To find the biaxial strain in the (001) plane at which the maximum zone-centre phonon frequency without LO shift of AlGa2As3 (I-4m2) is 366.9 cm⁻¹, within 2.0 cm⁻¹, I ran a series of calculations with r2SCAN in VASP. Runs are possible only at -2.4, -1.2, 0, +1.2 and +2.4 %, so that is the set of settings to choose from.

At -1.2 %, the first calculation came out at 389.2 cm⁻¹. This was above the target, but with only one run I could not tell which direction to take, so I tried 0 % next and got 381.6 cm⁻¹. A linear estimate from the last two runs gives roughly +2.3 %, and since +2.4 % is the nearest available setting, I ran that and obtained 366.5 cm⁻¹. Since this lies within the tolerance, the search was complete after three runs.